**Selecting from crystals that contain fluorine by their band gaps**

The aim of this search is to find which of 11 crystals that contain fluorine has a band gap of 3.190 eV, within 0.200 eV. The band gap is calculated with PBE+D3(BJ) in VASP for one candidate at a time.

Earlier calculations provide the formation energy of each candidate, and the table below summarises them.

\begin{tabular}{lrr}
\hline
candidate & structure & formation energy (eV/atom) \\
\hline
GaCuCl2F2 & P4mm & -1.260 \\
KMgF3 & cubic perovskite & -3.370 \\
ZnPbF6 & P4/mmm & -1.850 \\
MoSbF & P-6m2 & -0.389 \\
LuAgPF & R3m & -1.571 \\
InAgNF & P3m1 & -0.004 \\
MgHgH3F & Amm2 & -0.529 \\
Rb4SrSe2F2 & P4/mmm & -1.612 \\
NaLuH2F2 & R3m & -2.034 \\
VOF3 & P-42\_1m & -2.597 \\
Ta2PtP3F3 & Cm & -1.162 \\
\hline
\end{tabular}

Among crystals that contain fluorine, earlier results show that those with a higher formation energy mostly have a smaller band gap. This trend guided the choice of candidates.

The first calculation is made for MgHgH3F and gives 0.317 eV. The value falls short of the target, and the search therefore moves to a lower formation energy. For ZnPbF6, with a formation energy of -1.850 eV/atom, the result is 0.000 eV. For ZnPbF6, the value moved away from the target rather than towards it. The formation energy therefore does not determine the outcome on its own, and the search goes on. With the result too low, KMgF3 is chosen next for its lower formation energy of -3.370 eV/atom. It gives 7.179 eV. The last two results define a straight line that reaches the target at a formation energy of about -2.525 eV/atom. Of the candidates not yet calculated, VOF3 (-2.597 eV/atom) is closest, and its result is 3.253 eV. This value meets the target within the tolerance, so this crystal is the one being looked for.